We look for the biaxial strain in the (100) plane that gives Mg2AlCuSe4 (I-42m) a minimum direct gap of 1.34 eV, within 0.01 eV. Each run is an AM05 calculation in VASP. Runs were possible at a fixed set of settings only. These were -3, -1.5, 0, +1.5 and +3 %.

A first calculation at 0 % gives 1.43 eV.

The result is above the target. We need a second point to learn the direction. At -3 %, we get 1.49 eV.

A linear estimate from the last two results points to about +4.5 %. We run the closest setting, +3 %, and get 1.34 eV.

That is within the tolerance, and the search ends.